**Search over pressure for a target mean nearest-neighbour distance of Si8SnC (R3m)**

The task is to find the pressure at which Si8SnC (R3m) has a mean nearest-neighbour distance of 2.21 Å, within 0.01 Å. The calculations use r2SCAN in VASP. The available settings are limited to 0, 3, 6 and 9 GPa.

The first run is at 0 GPa and gives 2.25 Å. So far the value is too high. It is known that pressure usually brings the atoms closer together. This points to 3 GPa as the next setting. The result is 2.23 Å. The linear estimate from the last two runs is about 6.0 GPa. The next run uses the nearest available setting, 6 GPa, and gives 2.21 Å. This is within the tolerance. The search ends.